The task is to find the biaxial strain in the (0001) plane at which MgCd2O3 (P-3m1) has an in-plane stress of 4.2 GPa, within 0.5 GPa. I use PBE calculations in CP2K for it. I can run the calculations at -2, -1, +1 and +2 % and at no other settings.

Starting at -2 %, I get a value of -4.7 GPa. The value so far is too low. Since more stretching needs more tensile stress, I move to -1 %, which gives -2.2 GPa. Drawing a straight line through the last two results, I expect the target near +1.6 %. I run the nearest available setting, +2 %, and get 4.3 GPa. It falls within the tolerance, which ends the search after three runs.